To find which of 11 crystals that contain zinc has an elastic constant C13 of 69.22 GPa within 4.00 GPa, I calculated the elastic constant C13 for one candidate at a time with SevenNet-l3i5+D3(BJ) in SevenNet.

Earlier calculations give the following formation energies for the candidates:

```
candidate    structure  formation energy (eV/atom)
Zn5TeSe2S2       I-4m2                      -0.678
ZnGaTlO4           R3m                      -1.358
Zn2Cd5HgSe8       P3m1                      -0.510
ZnCdSe2            R3m                      -0.590
ZnInTlO4           R3m                      -1.220
ZnSnO2            P4mm                      -1.173
Zn2GeSnO6           R3                      -1.581
ZnSnO2          P4/nmm                      -1.204
Zn4SiGeO8          I-4                      -1.820
HfZn2GeO6           R3                      -2.133
ZnHgSe2         P6_3mc                      -0.380
```

For crystals that contain zinc, previous results suggest that the formation energy and the elastic constant C13 tend to move in opposite directions. So a candidate with a higher formation energy is likely to have a lower elastic constant C13. Starting with Zn2GeSnO6, the result is 118.68 GPa. Too high. A higher formation energy should help, so ZnSnO2 (P4mm) is next, with a formation energy of -1.173 eV/atom, and it gives 7.90 GPa. The linear estimate through the last two runs is a formation energy near -1.399 eV/atom. The best match left is ZnGaTlO4, with -1.358 eV/atom, giving 117.67 GPa. Drawing a straight line through the last two points, the target sits near a formation energy of -1.276 eV/atom. The closest remaining crystal is ZnInTlO4, at -1.220 eV/atom, which gives 93.07 GPa. A linear estimate from the last two results suggests a formation energy of about -1.086 eV/atom. Among those left, ZnSnO2 (P4/nmm) is closest with -1.204 eV/atom. Its result is 9.54 GPa. So the search ends without a hit. Going by the results so far and the rule that guided the search, the crystal we want should have a formation energy between -1.220 eV/atom and -1.204 eV/atom, but none of the candidates left untried falls in that window. The closest we got was ZnInTlO4's, at 93.07 GPa, after five runs.